At which biaxial strain in the (100) plane does the mean nearest-neighbour distance of NbP (I4_1md) reach 2.5282 Å, within 0.0010 Å? We answer this with PBEsol calculations in GPAW 26.7.0. We can run calculations only at -0.75, 0, +0.75 and +1.5 %.

The search begins at 0 %, with a result of 2.5177 Å. The current result is too low, and stretching a crystal usually moves its atoms apart. The next run therefore uses +0.75 % and yields 2.5255 Å. The last step moved in the right direction but not far enough, so the next run goes further, to +1.5 %. It gives 2.5305 Å. Between +0.75 % and +1.5 % there is no further setting, and the target of 2.5282 Å sits between their results. Neither is within the tolerance. The search reports +1.5 % as the closest, at 2.5305 Å, and estimates by a straight line that the target lies near +1.15 %.